Searching among crystals that contain iron for a given net spin moment per atom

We now seek, among 17 crystals that contain iron, a crystal with a net spin moment per atom of 0.38 μB, allowing 0.06 μB. The net spin moment per atom is obtained with PBEsol in FLEUR for one candidate after another. The geometry of each crystal comes from an earlier relaxation with r2SCAN, which is a different method from the one used here.

The table below lists the density of states near the Fermi level of each candidate, as known from earlier calculations.

```
candidate,DOS within 0.2 eV of the Fermi level (states/eV per atom)
FeCoPdPt (Pmmm),0.82
InFeCo2 (Heusler),0.40
Fe7Ru (Fm-3m),1.53
MnAlFe2 (Heusler),0.57
MnFeCo2Ni4 (Pmm2),0.98
CrAl2FeCo4 (R-3m),0.60
Sr2FeSnO6 (Fm-3m),0.39
FeTe (NiAs type),1.13
Fe2NiSn (F-43m),0.77
MnFe2CoPt2 (P4/mmm),0.61
Fe4Co5Ni (P4/mmm),0.89
BiFeO3 (R3c),0.65
AlFe6Si (R-3m),0.81
Sr2FeRuO6 (Fm-3m),0.57
FeNi (P4/mmm),0.65
FeNi2Pd (R3m),1.25
MnFe2NiPt2 (P4/mmm),0.91
```

Earlier results for crystals that contain iron show that those with a higher density of states near the Fermi level mostly have a larger net spin moment per atom. This guides the choice of the next candidate. The first candidate is FeCoPdPt, whose net spin moment per atom comes out as 1.41 μB. To bring the value down, we move to a lower density of states near the Fermi level and take Sr2FeSnO6, at 0.39 states/eV per atom. The calculation gives 0.37 μB. This crystal satisfies the search, which ends here after two runs.